### Search over the pressure for a target lattice parameter c of AlB7N8 (Imm2)

We searched for the pressure that brought the lattice parameter c of AlB7N8 (Imm2) to 4.527 Å, within 0.001 Å, using PET-OMat-S+D3(BJ) calculations performed with UPET. The grid of settings comprised 0, 2, 4 and 8 GPa only.

The first run, at 8 GPa, gave 4.509 Å. The result was too low. It is known that pressure usually shortens the lattice parameters. The search therefore moved to 2 GPa, and this run gave 4.527 Å. With this result inside the tolerance, the search ended.